The aim is to find the biaxial strain in the (0001) plane at which the density of NbV2N3 (P-6) reaches 6.274 g/cm³, within 0.010 g/cm³. Calculations with r2SCAN in GPAW answer this. Each calculation must use one of the settings 0, +0.75, +1.5 and +2.25 %. Settings outside this list are not available.

The search begins at +0.75 %, which gives 6.420 g/cm³. The last result was too high. The correction follows from the fact that stretching a crystal usually lowers its density. The next run was made at +2.25 %. This gave 6.267 g/cm³. The result meets the target of 6.274 g/cm³ within the tolerance. No further run is needed, and the search ends after two runs. An interpolation between the runs places the exact value of 6.274 g/cm³ at about +2.181 %.